### Going through films that contain chlorine to match an electron affinity

The goal is to find, among 10 films that contain chlorine, one with an electron affinity of 2.67 eV to within 0.10 eV. We compute the electron affinity candidate by candidate, using PBE in Quantum ESPRESSO. So we start from what earlier calculations give for the mean nearest-neighbour distance of each candidate:

| candidate | crystal structure | film | mean nearest-neighbour distance (Å) |
|---|---|---|---|
| Na2MnCl4(010) | Pbam | 12.0 Å | 2.59 |
| BaBrCl(100) | P4/nmm | 7.4 Å | 3.10 |
| LaCl3(10-10) | P6_3/m | 13.2 Å | 2.94 |
| Na5Br4Cl(100) | I4/mmm | 8.4 Å | 2.86 |
| CsK3Cl4(11-20) | R-3m | 6.9 Å | 3.17 |
| LiAg3Cl4(100) | C2/m | 12.8 Å | 2.53 |
| Cs3K2Cl5(110) | P4/mmm | 8.6 Å | 3.38 |
| CsCl(110) | rock salt | 12.5 Å | 3.44 |
| K2NaCl3(11-20) | P-3m1 | 6.5 Å | 2.95 |
| K3BrCl2(001) | Immm | 13.8 Å | 3.16 |

Here is what guides the choice: among films that contain chlorine, a larger mean nearest-neighbour distance mostly goes with a smaller electron affinity, going by earlier results.

We start with K2NaCl3(11-20), whose electron affinity comes out as 1.67 eV. The result lies below the target. The next candidate therefore has a smaller mean nearest-neighbour distance, namely LiAg3Cl4(100) at 2.53 Å, and gives 4.32 eV. A straight line through the last two results puts the target at a mean nearest-neighbour distance of about 2.79 Å. Of the candidates left, Na5Br4Cl(100) is nearest, at 2.86 Å, and gives 2.37 eV. Below the target. Next is Na2MnCl4(010), whose mean nearest-neighbour distance is smaller at 2.59 Å, giving 3.57 eV. So this is where the search ends up after four runs. From the results so far and the rule we used to steer it, the crystal we want should have a mean nearest-neighbour distance between 2.59 Å and 2.86 Å, with 2.67 eV as the goal. None of the candidates we haven't tried yet falls inside that range. The closest result was for Na5Br4Cl(100), at 2.37 eV.